Question: which of 10 crystals of space group P3m1 has a Debye temperature of 312.3 K, within 20.0 K? We calculate the Debye temperature with PET-OMat-S in UPET, one candidate at a time. For every candidate, the mean nearest-neighbour distance is available from earlier calculations. They are listed below.

\begin{tabular}{lr}
\hline
candidate & mean nearest-neighbour distance (Å) \\
\hline
VGeSnC & 2.140 \\
Ti2AlW2C3 & 2.218 \\
SiGe4Sn & 2.493 \\
AlPtIr & 2.548 \\
MgSnPbS3 & 2.801 \\
MnFeCo & 2.425 \\
W3MoN4 & 2.010 \\
Si5C & 2.133 \\
MgHg5Te3Se3 & 2.749 \\
Mg4TiSiO8 & 1.836 \\
\hline
\end{tabular}

The choice is guided by earlier results for crystals of space group P3m1, in which a larger mean nearest-neighbour distance mostly meant a lower Debye temperature. We start with Mg4TiSiO8, which gives 587.7 K. Above target. Next is MnFeCo, with a larger mean nearest-neighbour distance of 2.425 Å. Result: 555.9 K. Since that is too high, we pick a crystal with a larger mean nearest-neighbour distance, namely MgSnPbS3 at 2.801 Å. It gives 270.1 K. Join the last two results with a straight line and the target falls at a mean nearest-neighbour distance near 2.745 Å. We take MgHg5Te3Se3, with 2.749 Å, and get 142.3 K. The rule of thumb fails for MgHg5Te3Se3: its result moves away from the target. The mean nearest-neighbour distance is not the whole story, and we keep going. Since that is too low, we pick a crystal with a smaller mean nearest-neighbour distance, namely SiGe4Sn at 2.493 Å. It gives 307.9 K. That settles it. This crystal is the one looked for.